## Selecting among crystals of three elements by band gap

Which of 13 crystals of three elements has a band gap of 1.85 eV, within 0.20 eV? To answer this, the candidates are calculated one at a time with HSE06 in the unnamed plane-wave code. These calculations start from structures relaxed with PBEsol. The table below lists the mean atomic mass of each candidate. These values are already known.

```
candidate,mean atomic mass (u)
Hf3WO8 (P-4m2),70.6
WMoO6 (Pmma),47.0
SrFeO2 (P4/mmm),43.9
ScAlN2 (Pna2_1),25.0
LaY3O6 (P3m1),50.2
Ga2GeTe4 (I-4m2),103.2
ScGa2N3 (Imm2),37.7
Sc5InN6 (P2/m),35.3
ZnAu2O4 (I4_1/amd),74.8
WMoO6 (P4/nmm),47.0
LiCuS (P4_2/mmc),34.2
Pb4Te3Se (R3m),161.3
TaSN (P4/nmm),75.7
```

The choice is guided by earlier results. For crystals of three elements, those with a higher mean atomic mass mostly show a smaller band gap.

The first candidate is SrFeO2. Its band gap comes out as 0.00 eV.

This is too low. So the next candidate should have a lower mean atomic mass. It is ScAlN2, with a mean atomic mass of 25.0 u. It gives 3.80 eV.

A linear estimate from the last two results places the target near a mean atomic mass of 34.7 u. The closest remaining candidate is LiCuS (34.2 u). It gives 1.81 eV.

This crystal fits. Three runs were made in all.